For 9 crystals of space group Cc, the question is which one has a longitudinal speed of sound of 5.91 km/s, give or take 0.07 km/s. The longitudinal speed of sound of each candidate is calculated in turn with SevenNet-0+D3(BJ) in SevenNet. Already available for all candidates is the mean atomic mass, given in this table.

| candidate | mean atomic mass (u) |
|---|---|
| Lu4NbGaO10 | 63.9 |
| AlGaInN3 | 42.3 |
| TiSiN2O | 24.0 |
| HfSiN2O | 50.1 |
| ZrSiN2O | 32.7 |
| Li2SiGeO5 | 21.6 |
| ScAlGaN3 | 30.6 |
| AlGaSbN3 | 43.4 |
| SiSnN2O | 38.2 |

Among crystals of space group Cc, a higher mean atomic mass has mostly gone with a lower longitudinal speed of sound in earlier results, and the search uses this as a guide.

First in line is ScAlGaN3, with a longitudinal speed of sound of 7.90 km/s.

Since the value is above the target, a candidate with a higher mean atomic mass is chosen: HfSiN2O, at 50.1 u. Its result is 5.89 km/s.

Here the search is complete. This is the crystal that matches 5.91 km/s.